## Searching crystals of three elements for a given median optical transition energy

Using r2SCAN in VASP 6.6.1, we go through 14 crystals of three elements one at a time, looking for a median optical transition energy of 9.83 eV within 0.30 eV. Earlier calculations give us the minimum direct gap of every candidate, listed below.

```
candidate                  minimum direct gap (eV)
YCuS2 (P-4m2)                                  1.9
CaAg2S2 (P-3m1)                                1.3
PbTiO3 (cubic perovskite)                      1.9
SrSnO3 (Imma)                                  2.5
Ba3PdO4 (I4/mmm)                               2.5
KNbO3 (R3m)                                    3.6
ZrGeO3 (cubic perovskite)                      2.1
RbCdF3 (cubic perovskite)                      5.5
Ba3SnO4 (Amm2)                                 2.8
VCuO3 (R-3)                                    0.8
GeSnO3 (cubic perovskite)                      2.7
Ge3PbTe4 (R3m)                                 1.0
LuYN2 (P-3m1)                                  1.0
Ca2GeO4 (I4/mmm)                               4.4
```

We can use a trend from earlier results. For crystals of three elements, the median optical transition energy is mostly higher where the minimum direct gap is larger.

The first candidate, ZrGeO3, comes out at 4.75 eV. The value is too low. Going to a larger minimum direct gap, the next candidate is KNbO3 at 3.6 eV, giving 6.15 eV. Since the result is below the target, we pick RbCdF3, with a larger minimum direct gap of 5.5 eV. Result: 14.82 eV. By a linear estimate, the target should sit at a minimum direct gap near 4.4 eV. So we try Ca2GeO4, whose minimum direct gap of 4.4 eV is closest, and obtain 9.86 eV. This crystal meets the target, and we stop after four runs.